Target substitution energy: a search over point defects in crystals that contain magnesium

Calculations with LDA in the unnamed plane-wave code are run on 8 point defects in crystals that contain magnesium, one after the other, until one has a substitution energy of 1.415 eV within 0.060 eV.

The following table gives the change in volume per atom of every candidate. The values come from earlier calculations.

```
candidate     crystal structure                                                               defect  change in volume (%)
MgSnTeS                     R3m                                           As-doped, cell of 52 atoms                  0.01
MgSc4Al2Cd                 R-3m                                           Li-doped, cell of 32 atoms                 −0.50
Mg3Cd5Te6Se2                R3m                                           Sb-doped, cell of 48 atoms                 −0.18
MgSiO3                      R-3                                           Sn-doped, cell of 70 atoms                  2.56
Mg2TaPt3                 P4/mmm                                           Cd-doped, cell of 24 atoms                  0.86
Mg5CdTe6                     C2                                           Al-doped, cell of 36 atoms                 −0.34
KMgP                       Cmme  Ba-doped, −4.5% biaxial strain in the (110) plane, cell of 24 atoms                  0.24
Mg4P2Se                  P4/mmm                                           Te-doped, cell of 28 atoms                  2.35
```

In earlier results for point defects in crystals that contain magnesium, change in volume per atom and substitution energy mostly rise together. We pick candidates with this in mind.

Li-doped MgSc4Al2Cd is calculated first. The substitution energy is 0.208 eV. Too low. Next is Ba-doped KMgP, whose change in volume per atom is larger at 0.24 %. The result is 0.225 eV. The result falls short of the target. We move to Cd-doped Mg2TaPt3, with a larger change in volume per atom of 0.86 %, and get 0.856 eV. This is too low. A crystal with a larger change in volume per atom is next: Te-doped Mg4P2Se, with 2.35 %. It gives 1.439 eV. This crystal is the one that was looked for.